Finding the biaxial strain in the (001) plane at which YScTa2O8 (P2) reaches a chosen in-plane stress

Problem: at which biaxial strain in the (001) plane does the in-plane stress of YScTa2O8 (P2) reach −3.01 GPa, within 0.40 GPa? We answer this with PBEsol calculations in Quantum ESPRESSO 7.5. Calculations are available only at the following settings: -1.6, -0.8, +0.8 and +1.6 %.

To start, we try +0.8 %, which gives 2.03 GPa. So far the result is too high. We know that more stretching needs more tensile stress. Following that, the next run uses −0.8 % and yields −2.08 GPa. Moving further in the same direction, to −1.6 %, we obtain −4.17 GPa. Both neighbours, −1.6 % and −0.8 %, miss the target of −3.01 GPa, although it lies between their results. The nearer is −0.8 %, with −2.08 GPa. By linear interpolation, the target would be met at about −1.16 %.